The task is to find the biaxial strain in the (0001) plane at which TaW4CN4 (P-6m2) has a volume per atom of 10.632 Å³. A deviation of 0.020 Å³ is allowed. Each run is a calculation with PET-OMAD-S, done in UPET. Calculations are available only at 0, +1, +2 and +3 %.

At +2 %, the first calculation gives 10.508 Å³.

The value so far is too low. We know that stretching a crystal usually gives it more volume. So the next setting is +3 %, on the side this points to. It gives 10.645 Å³. This value is close enough to the target of 10.632 Å³. The search stops here.